# A crystal with a set minimum direct gap among crystals of three elements

Looking among 14 crystals of three elements for a minimum direct gap of 3.67 eV within 0.20 eV. Minimum direct gap is calculated for one candidate at a time, with LDA in SIESTA 5.4.2. Structures were relaxed beforehand with r2SCAN. Each candidate with its known mean atomic mass:

```
candidate                  mean atomic mass (u)
Ca4Cl5F3 (P-43m)                          32.88
K2PtC2 (P-3m1)                            59.46
Si5SnC6 (R3)                              27.60
Ge2N2O (Cmc2_1)                           37.85
TlAgTe (Pnma)                            146.62
B6PN5 (Cm)                                13.82
Al3GaSb4 (R3m)                            79.71
Hf3GeO8 (P312)                            61.34
KTcO4 (I4_1/a)                            33.35
NaPO3 (R-3c)                              20.39
ScInO3 (R3m)                              41.55
CaZrO3 (cubic perovskite)                 35.86
Zn2HgS3 (P3m1)                            71.25
Al4SbP3 (Amm2)                            40.33
```

In earlier results for crystals of three elements, the minimum direct gap is mostly smaller when the mean atomic mass is higher. This is used to pick candidates.

Run 1 is Ge2N2O, with minimum direct gap at 2.92 eV. That is too low, so the next candidate has a lower mean atomic mass: NaPO3, with 20.39 u. It gives 3.68 eV. This crystal lies within tolerance of the target, and the search is complete.